Which of the 10 crystals that contain tungsten has a formation energy of -0.782 eV/atom, within 0.030 eV/atom, is found by calculating candidates in turn with rev-vdW-DF2 in Quantum ESPRESSO 7.5.

Earlier calculations give the mean nearest-neighbour distance for each candidate, as listed below.

```
candidate          mean nearest-neighbour distance (Å)
Ti2WMoTe8 (P-6m2)                                2.762
ReWSe4 (P-6m2)                                   2.536
WMo3S8 (Pmm2)                                    2.411
WSn2Se3S3 (P3m1)                                 2.590
TaWMo2Se8 (P3m1)                                 2.551
ReWTe3Se (P3m1)                                  2.665
TaNbW2Se8 (P-6m2)                                2.574
Ti2ReWS8 (Pmm2)                                  2.400
WMoTe3S (P3m1)                                   2.642
WTeS (P-6m2)                                     2.588
```

The choice is guided by earlier results for crystals that contain tungsten: in these, a larger mean nearest-neighbour distance mostly comes with a higher formation energy.

1. First candidate: ReWSe4, with -0.310 eV/atom.
2. Since the value exceeds the target, we move to a smaller mean nearest-neighbour distance and take Ti2ReWS8, whose mean nearest-neighbour distance is 2.400 Å. The result is -1.067 eV/atom.
3. The linear estimate from the last two results is a mean nearest-neighbour distance of about 2.451 Å. The closest remaining candidate is WMo3S8, at 2.411 Å, which gives -1.022 eV/atom.

The search ends without a match. From the results so far and the rule that guided the search, the wanted crystal should have a mean nearest-neighbour distance between 2.411 Å and 2.536 Å, but none of the untried candidates falls in that interval. The closest result was that of WMo3S8, at -1.022 eV/atom.